This entry searches 13 crystals of space group R3m for a bulk modulus of 42.9 GPa, within 5.0 GPa. Each candidate is calculated in turn with MACE-MPA-0 in MACE 0.3.16.

Earlier calculations give the mean nearest-neighbour distance of each candidate. They are listed below.

| candidate | mean nearest-neighbour distance (Å) |
|---|---|
| Al4In3As3P4 | 2.470 |
| GaBP2 | 2.077 |
| YTaWMo3 | 2.833 |
| Al3B2As3P2 | 2.206 |
| TiWSiC | 2.235 |
| ZnSiSb2 | 2.608 |
| Al7Sb3P4 | 2.453 |
| Ga3InSbP3 | 2.471 |
| Al4Bi3AsO12 | 1.922 |
| In5P3N2 | 2.338 |
| Cd2AgAuSb2 | 2.881 |
| AlGa3Sb3As | 2.606 |
| K4ZnAsP | 2.867 |

For crystals of space group R3m, the bulk modulus mostly falls as the mean nearest-neighbour distance rises. Earlier results show this. The choice of the next candidate follows it.

AlGa3Sb3As is calculated first. It gives 50.8 GPa. The result is above the target. The next candidate should have a larger mean nearest-neighbour distance. ZnSiSb2, at 2.608 Å, gives 45.5 GPa. The crystal meets the target. No further candidates are needed.